The aim is to find the strain along [0001] under uniaxial stress that brings the minimum optical phonon frequency of BP (wurtzite) to 206 cm⁻¹ within 1 cm⁻¹, using PBEsol calculations performed in the unnamed plane-wave code. The available runs are restricted to the settings -3.6, -2.4, -1.2 and 0 %.

A first calculation at 0 % gives 210 cm⁻¹. Because the initial run was made at the extreme setting and its value was too high, the search could continue in one direction only. At -2.4 % the value is 201 cm⁻¹. A straight line through the last two runs reaches the target at about -1.1 %. The nearest available setting is -1.2 %, which gives 206 cm⁻¹. The value is within the tolerance of the target, so the search stops here, after three runs in total.

All calculations are collected in the following table, in order of execution.

\begin{tabular}{lr}
\hline
strain (\%) & min. optical phonon at Γ (cm⁻¹) \\
\hline
0 & 210 \\
-2.4 & 201 \\
-1.2 & 206 \\
\hline
\end{tabular}